Determination of the thickness of a film with (010) faces at which B2AsN (Cm) attains a target surface energy

The thickness of a film with (010) faces at which the surface energy of B2AsN (Cm) reaches −0.495 J/m², within 0.040 J/m², was sought by calculations at the PBE level with Quantum ESPRESSO 7.5. The accessible settings are restricted to 4.2, 5.6, 7 and 8.4 Å, and no runs are possible at any other value.

At 7 Å, a value of −0.370 J/m² was obtained in the first run. With the value above the target and only one run available, a second point was required. At 5.6 Å, −0.168 J/m² was obtained. The value moved away from the target with the last step. A run at 8.4 Å, on the opposite side, gave −0.508 J/m². The tolerance is met, and the search is concluded with three runs in total.